Finding the biaxial strain in the (010) plane that gives B2AsN (C2/m) a target density

This search aims to find the biaxial strain in the (010) plane at which B2AsN (C2/m) attains a density of 4.37 g/cm³, to within 0.02 g/cm³, using r2SCAN calculations in VASP. Because the runs could be performed only at -3, -1.5, 0, +1.5 and +3 %, the search for the wanted value is restricted to these settings.

The first run, at +3 %, gives 4.01 g/cm³. The value so far was too low. Because stretching a crystal usually lowers its density, the next run used +1.5 %, which gave 4.09 g/cm³. Drawing a straight line through the last two results places the target near -3.8 %. The run at -3 %, the nearest possible setting, gives 4.38 g/cm³. The result falls within the tolerance, which ends the search after three runs.